Suppose we want the band gap of Sr2HfSnO6 (I4/m) to be 4.64 eV, within 0.01 eV. At which strain along [110] under uniaxial stress does this happen? We find out through calculations with PBE, run in VASP 6.6.1. The structures used here were not relaxed with the same method but had been relaxed beforehand with LDA. Only -1, 0, +1 and +2 % are available as settings for the runs, and any answer must be chosen from among them.

At 0 %, the starting point of the search, the result is 4.57 eV. That lies below the target, and one run alone cannot tell us the direction. A second run at +2 % gives 4.43 eV. Using a straight line through the last two points, we estimate that the target lies at about −1.0 %. The run at −1 %, the nearest available setting, yields 4.63 eV. This is close enough to 4.64 eV to count as a match, so no further runs are needed. In total we made three runs.